Which strain along [100] under uniaxial stress gives W3MoO12 (I4mm) an onset of strong absorption of 1.94 eV, to within 0.01 eV? Calculations with PBEsol in GPAW are used to find out. Consider only -1.2, 0, +1.2 and +2.4 %, since runs at any other setting are not possible here.

Start with 0 %. The result is 1.89 eV. Since the value is too low and one run does not fix the direction, a second point is taken at -1.2 %. It gives 1.94 eV. This lies within the tolerance, and the search ends.